For BP (zinc blende), find the biaxial strain in the plane normal to [001] at which the volume per atom comes to 11.21 Å³ within 0.04 Å³. Each run is a calculation with PBE in the unnamed code. The setting must be one of -3, -2.5, -2, -1.5, -1, -0.5, 0, +0.5, +1, +1.5, +2, +2.5 and +3 %, as no other runs are possible.

At 0 %, the first run gives 11.76 Å³. Known from physics: stretching a crystal usually gives it more volume. With the current value too high, the search moves to -1 % and obtains 11.58 Å³. Next comes -3 %, the available setting nearest to -3.06 %, where a straight line through the last two runs reaches the target. It gives 11.21 Å³. This is within the tolerance, so the search ends here.